Calculations with PBEsol in VASP are used to find the strain along [001] under uniaxial stress that gives NbFeCo3Cu3 (P-4m2) a mean nearest-neighbour distance of 2.4925 Å, with a tolerance of 0.0007 Å. Runs are available at -3.6, -2.4, -1.2 and 0 % and at no intermediate or further settings.

Starting at -2.4 %, the calculated value is 2.4883 Å.

The result so far is too low. Since stretching a crystal usually moves its atoms apart, the next run used 0 %, which gave 2.4966 Å.

From the last two runs, a linear estimate gives roughly -1.2 %. The next run is therefore at -1.2 %, the nearest possible setting, and gives 2.4922 Å.

The target is reached at -1.2 %, where the value is 2.4922 Å.